## Matching a required longitudinal speed of sound within crystals of space group Cm

The task is to find which of 12 crystals of space group Cm has a longitudinal speed of sound of 7.7 km/s, within 0.1 km/s. We calculate the longitudinal speed of sound one candidate at a time with SevenNet-l3i5 in SevenNet. Earlier calculations give the volume per atom of each candidate, as listed below.

| candidate | volume per atom (Å³) |
|---|---|
| ScAl2GaO6 | 10.279 |
| Si3GeC2 | 13.640 |
| Sc4Al3GaIn2N10 | 10.758 |
| Hf6Co3NiSi6 | 15.232 |
| ZnSnO3 | 13.221 |
| Ni2Pt7Ir | 14.741 |
| AlIn5P6 | 25.510 |
| HfIn2SiO7 | 13.996 |
| Mg4ZnCd2O7 | 10.989 |
| ZnCdSn2O6 | 13.979 |
| MgZnAl4O8 | 10.047 |
| Zn2CdNiO4 | 13.421 |

Within crystals of space group Cm, a larger volume per atom mostly means a lower longitudinal speed of sound, as earlier results show. This trend steers the selection.

First, Si3GeC2 yields 7.1 km/s.

Below target. Next comes ZnSnO3, with a smaller volume per atom (13.221 Å³), and the result is 4.7 km/s.

Contrary to the guiding rule, ZnSnO3 lands further from the target. The volume per atom does not decide the outcome alone, and we go on. To raise the value, we pick a crystal with a smaller volume per atom, MgZnAl4O8 at 10.047 Å³. It gives 8.4 km/s.

The linear estimate from the last two results points to a volume per atom near 10.647 Å³. We take Sc4Al3GaIn2N10 (10.758 Å³), the nearest of those left, and get 7.7 km/s.

This crystal meets the target of 7.7 km/s, so the search ends after four runs.